# Selection among crystals that contain tungsten by volume per atom

The question is which of 12 crystals that contain tungsten has a volume per atom of 19.89 Å³, within 0.20 Å³. The volume per atom is calculated for one candidate at a time with r2SCAN+D3(BJ) in VASP 6.6.1. The mean atomic mass of each candidate is already known and is listed in the following table.

```
candidate	mean atomic mass (u)
Hf2WMoSe3S5 (Pm)	86.17
WMoSe2S2 (Cm)	83.64
Ta2W2TeSe7 (Pm)	117.50
TaWMo2S8 (Imm2)	67.76
Nb2W2TeSe2S5 (Pm)	83.28
W2Te3S (Pm)	130.42
Nb2W2Te3S5 (Pm)	91.38
NbWSe3S (P3m1)	90.95
PtW3Se3S5 (P3m1)	95.32
ReW2MoS8 (P-6m2)	75.53
W3SnTe4S4 (P3m1)	109.07
W4TeSe4S3 (Cm)	106.25
```

In earlier results for crystals that contain tungsten, the mean atomic mass and the volume per atom mostly rise together, a higher mean atomic mass corresponding to a larger volume per atom. This trend directs the search.

Ta2W2TeSe7 is calculated first and gives 21.92 Å³. The result exceeds the target. The next candidate is therefore Nb2W2Te3S5, whose mean atomic mass is lower at 91.38 u. Its result is 21.86 Å³. The value lies above the target. Choosing a lower mean atomic mass, the next candidate is ReW2MoS8 at 75.53 u, giving 17.92 Å³. By a linear estimate, the target corresponds to a mean atomic mass of about 83.45 u. The candidate nearest to this, Nb2W2TeSe2S5 at 83.28 u, yields 20.40 Å³. For the target of 19.89 Å³, the required mean atomic mass lies between 75.53 u and 83.28 u, as follows from the results collected and the rule applied in the search. No untried candidate has a mean atomic mass within these bounds, so the search closes with no match. The closest result was that of Nb2W2TeSe2S5, 20.40 Å³.